### Selection among films that contain tin by ionisation energy

Among 9 films that contain tin we look for a crystal whose ionisation energy is 7.298 eV to within 0.100 eV. Each candidate is calculated separately with PBEsol, using GPAW.

Values of mean nearest-neighbour distance, known from earlier calculations, are as follows for each candidate.

| candidate | crystal structure | film | mean nearest-neighbour distance (Å) |
|---|---|---|---|
| CdSnAs2(110) | I-42d | 6.5 Å | 2.59 |
| GeSnO4(010) | – | 7 Å, O at the surface | 1.88 |
| Na2CdSnTe4(100) | I-42m | 12.3 Å | 2.93 |
| MgSn2O5(001) | Cmcm | 15.3 Å | 2.00 |
| Cs2SnCl6(110) | Fm-3m | 14.6 Å | 2.70 |
| ZnSnP2(110) | I-42d | 6.0 Å | 2.38 |
| SnSiO4(010) | Cmmm | 12.9 Å | 1.85 |
| Ge4SnTe5(010) | Cm | 6.3 Å | 2.70 |
| Sn2PbSe2S(10-10) | P-3m1 | 10.9 Å | 2.77 |

For films that contain tin, earlier results suggest that a larger mean nearest-neighbour distance usually comes with a lower ionisation energy, so the choice follows that trend.

1. The first candidate is Ge4SnTe5(010). Its ionisation energy comes out as 4.679 eV.
2. This is too low, so a crystal with a smaller mean nearest-neighbour distance is taken next: SnSiO4(010), with 1.85 Å. It gives 7.317 eV.

With a result this close to 7.298 eV, this crystal is the one looked for, and the search is complete.